### Locating the biaxial strain in the (110) plane that sets the mean nearest-neighbour distance of Cu2ZnSnSe4 (I-42m)

We sought the biaxial strain in the (110) plane at which the mean nearest-neighbour distance of Cu2ZnSnSe4 (I-42m) reaches 2.426 Å, within 0.002 Å, using PET-OMAD-S calculations in UPET. The calculations are limited to -2, -1, 0, +1 and +2 %.

A first calculation at 0 % yielded 2.416 Å. So far the result is too low. It is known that stretching a crystal usually moves its atoms apart. The search therefore moves to +1 %. There the value is 2.425 Å. This meets the tolerance. In total, the search required two runs.